### Adjusting the biaxial strain in the (10-10) plane to reach a set strain normal to the plane in ZnCuSeS (P3m1)

To establish the biaxial strain in the (10-10) plane that gives ZnCuSeS (P3m1) a strain normal to the plane of -1.95 % (tolerance 0.20 %), a series of SevenNet-l3i5 calculations was performed with SevenNet. Runs are available at -2, -1, +1 and +2 % and at no other settings.

The search started at -2 %, where the value obtained was 2.51 %. It is known that a crystal that is stretched in a plane usually gets thinner across it. With the current value too high, the search moved to +1 %, where the result was -1.21 %. A straight line through the last two points reaches the target at about +1.6 %. The nearest available setting is +2 %, which gave -2.39 %. No setting met the tolerance. The target of -1.95 % lies between the results for +1 % and +2 %, which are neighbouring settings, but neither result is close enough. The nearer of the two is +2 %, with -2.39 %, and linear interpolation between them places the target at about +1.6 %.